The thickness of a film with (11-20) faces needed for a chosen mean nearest-neighbour distance in BN (wurtzite)

The question is at which thickness of a film with (11-20) faces the mean nearest-neighbour distance of BN (wurtzite) reaches 1.5141 Å, within 0.0030 Å. We answer it with PBE calculations in Quantum ESPRESSO. The available runs are at 3.8, 6.4, 8.9 and 11.5 Å only.

The first calculation is at 6.4 Å, and it gives 1.4955 Å. Too low, and with a single point the direction is unclear. A second run at 11.5 Å gives 1.5223 Å.

With the target between 6.4 Å and 11.5 Å, we pick 8.9 Å in the middle range and get 1.5120 Å. That is within the tolerance, so the search stops here.

All the runs so far appear below, from first to last.

```
thickness (Å),mean nearest-neighbour distance (Å)
6.4,1.4955
11.5,1.5223
8.9,1.5120
```